# Screening films that contain selenium for a target minimum direct gap

The question is which of 11 films that contain selenium has a minimum direct gap of 0.601 eV, within 0.060 eV. The minimum direct gap is calculated with PBE in VASP, one candidate at a time. From earlier calculations we already know the mean nearest-neighbour distance of each candidate:

```
candidate         crystal structure    film  mean nearest-neighbour distance (Å)
Pd2TeSe3(100)                  P2_1   6.1 Å                                2.433
Zn4BeSe5(100)                 I-4m2   4.0 Å                                2.329
ZnAg2SiSe4(100)                 I-4   6.0 Å                                2.357
Pb2SeS(110)                  P4/mmm  12.0 Å                                2.811
MgSe(110)                 rock salt   7.8 Å                                2.584
Pb5Te4Se(100)                  C2/m   6.6 Å                                2.976
Cd3TeSeS(11-20)                P3m1   4.4 Å                                2.580
Zn4CdSeS4(11-20)                R3m   7.9 Å                                2.340
BaSeS(010)                       Cc   9.9 Å                                2.561
BaAg2SnSe4(001)                I222  12.9 Å                                2.667
Cd3HgSe2S2(010)                  Cm   8.6 Å                                2.555
```

For films that contain selenium, previous results suggest that the mean nearest-neighbour distance and the minimum direct gap tend to move in opposite directions. So a candidate with a larger mean nearest-neighbour distance is likely to have a smaller minimum direct gap. First up is ZnAg2SiSe4(100), with a minimum direct gap of 1.810 eV. We are above the target, so I chose Pb2SeS(110), which has a larger mean nearest-neighbour distance (2.811 Å). The calculation gives 1.141 eV. That is too high, so the next candidate should have a larger mean nearest-neighbour distance: Pb5Te4Se(100), with 2.976 Å. It gives 0.652 eV. So this crystal is the one, found after three runs.